The aim is to find the strain along [100] under uniaxial stress at which HfO2 (Pca2_1) has a density of 10.39 g/cm³, within 0.01 g/cm³. The runs were made with MACE-MPA-0 in MACE. Runs are possible at -0.5, 0, +0.5 and +1 %, and not at any setting in between.

At 0 %, the first run yields 10.36 g/cm³.

It is known that stretching a crystal usually lowers its density. As the value obtained so far is too low, the search moves to -0.5 %, and the result there is 10.39 g/cm³.

This meets the target of 10.39 g/cm³ within the tolerance, and no further runs are needed.